For PtS (P4_2/mmc), we want a longitudinal speed of sound of 4.604 km/s (within 0.020 km/s) and ask which share of Pt replaced by Pd gives it. Calculations with PBEsol in VASP were used to find out. Only the settings 0, 25, 75 and 100 % were possible for the runs.

At 0 %, the result is 4.345 km/s.

The value from the first run, at the extreme setting, was too low. With only one direction left to go, we moved on to 75 %. This run gave 4.596 km/s.

We stopped here, since this result is within the tolerance. In total the search took two runs.